Transverse strain of HfSiC2 (P6_3mc) as a function of strain along [11-20] under uniaxial stress

For HfSiC2 (P6_3mc), the strain along [11-20] under uniaxial stress is to be found at which the transverse strain equals 0.50 % to within 0.10 %. The question is answered by calculations with CHGNet 0.3.0, using the chgnet package. No settings other than -3, -1.5, +1.5 and +3 % were considered in the calculations.

The search is started at +3 %, where -1.05 % is obtained.
The next run used -1.5 %, which gave 0.49 %. This setting was chosen on the side indicated by physics, since a crystal that is stretched in one direction usually shrinks across it and the preceding value was too low.
The deviation from the target is within the tolerance. The search was therefore closed.